### Ta5NbRu6 (C2/m): pressure required for a given mean nearest-neighbour distance

This report covers a search for the pressure that gives Ta5NbRu6 (C2/m) a mean nearest-neighbour distance of 2.6890 Å within 0.0010 Å, based on r2SCAN calculations in VASP. No settings other than 0, 2, 4 and 6 GPa can be run.

At 0 GPa, the first calculation yields 2.7030 Å.

Status: the value is too high. It is known that pressure usually brings the atoms closer together. Setting 4 GPa lies on the side this indicates, and its result is 2.6912 Å.

The last step went the right way but not far enough. The next run, at 6 GPa, gives 2.6857 Å.

No available setting meets the target. Settings 4 GPa and 6 GPa are adjacent and bracket 2.6890 Å, yet both miss it by more than the tolerance. Closest result: 4 GPa, with 2.6912 Å. A straight line between the two results crosses the target near 4.8 GPa.